At what biaxial strain in the (0001) plane does the density of Hf3CN2 (P-3m1) come to 13.44 g/cm³, within 0.03 g/cm³? Calculations with PET-MAD-S 1.6 in UPET answer this. The runs are restricted to -1.6, -0.8, 0, +0.8 and +1.6 %.

At +1.6 % the result is 13.06 g/cm³. With the current value too low, the search moves to +0.8 %, because stretching a crystal usually lowers its density. This setting gives 13.19 g/cm³. By a straight line through the two latest runs, the target lies at about -0.74 %, so -0.8 % is next, giving 13.46 g/cm³. The result matches the target of 13.44 g/cm³ within the tolerance, so the search ends after three runs.